Search among 11 crystals of three elements for a band gap of 2.1 eV (tolerance 0.1 eV). Each candidate run separately, PBE+D3 in PySCF 2.15.1. Crystal structures were relaxed with PBE before these calculations.

Known mean atomic mass for all candidates:

| candidate | mean atomic mass (u) |
|---|---|
| La2TeO2 (I4/mmm) | 87.5 |
| AlGa3Sb4 (P3m1) | 90.4 |
| InAlN2 (Cm) | 42.5 |
| In2AsP (P3m1) | 83.9 |
| K6BrCl5 (P2/m) | 41.0 |
| Sr2H3I (P-3m1) | 50.9 |
| Ag2GeS3 (Cmc2_1) | 64.1 |
| Al4SbAs3 (P-43m) | 56.8 |
| GaAlN2 (P3m1) | 31.2 |
| Al2AsP (P3m1) | 40.0 |
| Al2AsP (P-4m2) | 40.0 |

Guide for the search: in earlier results for crystals of three elements, band gap mostly falls as mean atomic mass rises, a higher mean atomic mass going with a smaller band gap.

La2TeO2 first. Result 1.9 eV. To bring the result up, In2AsP is calculated next, with a lower mean atomic mass of 83.9 u. It gives 0.0 eV. Against the heuristic: In2AsP is further from the target. Mean atomic mass is not all that counts. Continuing. To bring the result up, Sr2H3I is calculated next, with a lower mean atomic mass of 50.9 u. It gives 2.1 eV. This crystal fits. No further candidates checked.